**Search over biaxial strain in the (001) plane for the minimum direct gap of Mg3CdO4 (Pm-3m)**

Goal: find the biaxial strain in the (001) plane at which Mg3CdO4 (Pm-3m) has a minimum direct gap of 2.812 eV, within 0.020 eV. We use LDA calculations in FLEUR. The structures used here come from an earlier relaxation with PBEsol. Values are available at -2, -1, 0, +1 and +2 %. Other settings have no entries.

We start at -2 %. This gives 3.189 eV.

At the end setting of the first run, the value was too high. So the search can only move one way. -1 % comes next, with a result of 3.115 eV.

Drawing a straight line through the last two results puts the target near +3.1 %. The closest setting we can use is +2 %. The result is 2.816 eV.

This is within the tolerance. The search ends here.